# Selection of a crystal with a target Young's modulus from crystals that contain tungsten

Which of 12 crystals that contain tungsten has a Young's modulus of 294 GPa, within 10 GPa? The candidates are calculated one by one with PET-OMAD-S in UPET.

The formation energy of each candidate is known from earlier calculations and is listed below.

```
candidate   structure  formation energy (eV/atom)
TiCu6W           Pmm2                       0.121
WPb2           P6_222                       1.044
TiVW2N2          Imm2                      -0.745
PtWSi            Pnma                      -0.328
W3Ge4          I4/mmm                       0.003
TaCuW2          F-43m                       0.239
TiW2Si3Ge3         Cm                      -0.299
TaAl7CuW2          Cm                      -0.158
TaW7             Pm-3                       0.111
VW3Si6Ge2        C2/m                      -0.354
AlPtW6           Pm-3                      -0.067
V2WN3           P-62c                      -1.147
```

Earlier results for crystals that contain tungsten show that those with a higher formation energy mostly have a lower Young's modulus. This guides the choice of candidates.

The first candidate is TaCuW2, whose Young's modulus comes out as 104 GPa. Since the value is too low, a candidate with a lower formation energy follows, namely VW3Si6Ge2 with -0.354 eV/atom. The calculation gives 369 GPa. A straight line through the last two results puts the target at a formation energy of about -0.186 eV/atom. TaAl7CuW2 comes nearest among those left, at -0.158 eV/atom. It gives 225 GPa. A straight line through the last two results puts the target at a formation energy of about -0.252 eV/atom. Of those left, TiW2Si3Ge3 comes nearest (-0.299 eV/atom), and it gives 300 GPa. The search is complete, since this crystal meets the target, 294 GPa.